The aim is to find the strain along [0001] under uniaxial stress that brings the volume per atom of LaAl2Ge2 (P-3m1) to 21.95 Å³, within 0.01 Å³. This is done by a sequence of calculations with PBEsol in the unnamed plane-wave code. The settings open to calculation are restricted to -2, -1, 0, +1 and +2 %.

A first calculation is made at +2 %, giving 22.12 Å³. The value obtained so far is too high. Since stretching a crystal usually gives it more volume, the next run is made at +1 %, which gives 22.07 Å³. A straight line through the last two runs reaches the target at about -1.4 %. The nearest available setting is -1 %, which gives 21.95 Å³. With this result the target of 21.95 Å³ is reached within the tolerance, and the search is ended.